This search looks among 11 crystals that contain vanadium for a formation energy of -1.64 eV/atom, within 0.08 eV/atom, calculating one candidate at a time with PBEsol in Quantum ESPRESSO. Values of the mean nearest-neighbour distance from earlier calculations are collected below for all candidates.

| candidate | structure | mean nearest-neighbour distance (Å) |
|---|---|---|
| Ta2VMoO6 | R3 | 2.0234 |
| NbVMo | I4mm | 2.6648 |
| VMo | Cmmm | 2.5960 |
| VSi3C4 | P3m1 | 1.8897 |
| Nb2VC3 | Immm | 2.1496 |
| SrVO3 | cubic perovskite | 2.0638 |
| ScVSi2 | Pmc2_1 | 2.4704 |
| VWGe4 | Pmc2_1 | 2.5583 |
| HfNb2V2N5 | R3m | 2.1302 |
| HfTiVN3 | P3m1 | 2.1159 |
| VW2CN2 | P3m1 | 2.1310 |

Among crystals that contain vanadium, a larger mean nearest-neighbour distance has mostly gone with a higher formation energy in earlier results. The search uses this as a guide.

Starting with SrVO3, the formation energy comes out as -2.89 eV/atom. Too low. Next comes ScVSi2, whose mean nearest-neighbour distance is larger at 2.4704 Å, and it gives -0.61 eV/atom. Too high. Next comes VW2CN2, whose mean nearest-neighbour distance is smaller at 2.1310 Å, and it gives -0.60 eV/atom. With VW2CN2, the result moved away from the target, against expectation from mean nearest-neighbour distance. Other factors play a part, and the search goes on. HfTiVN3 follows, as its mean nearest-neighbour distance of 2.1159 Å is smaller and the last result was too high. The result is -1.66 eV/atom. The search is complete, since this crystal's result is within the tolerance.